This search covers 12 crystals that contain tin. The target effective electron mass is 0.590 mₑ, within 0.020 mₑ. Candidates are calculated one after the other with PBEsol in CP2K. The band gap of every candidate is known from earlier calculations:

| candidate | structure | band gap (eV) |
|---|---|---|
| SiGeSn2O8 | C2/m | 0.88 |
| Mg2GeSnAs4 | I-4 | 0.39 |
| Si3SnO8 | C2 | 3.55 |
| CeSnO4 | P4/mmm | 0.33 |
| Si2GeSnO8 | C2 | 3.12 |
| ZrHfGeSnO8 | Pm | 1.67 |
| Mg2SiSnN4 | I-4 | 2.24 |
| CaSnS2 | R-3m | 1.14 |
| CaTa4Sn3O14 | R-3m | 1.39 |
| Ge2SnN4 | Pm | 0.91 |
| In2SiSnO7 | Cm | 1.88 |
| SrSnPCl | R3m | 1.21 |

Among crystals that contain tin, a larger band gap mostly goes with a larger effective electron mass, according to earlier results. We use this to choose the next candidate.

The first candidate, In2SiSnO7, gives 0.268 mₑ.

This is too low. The next choice is Si2GeSnO8, whose band gap is larger, at 3.12 eV. It gives 0.580 mₑ.

This is the crystal we were looking for. No further candidate is needed.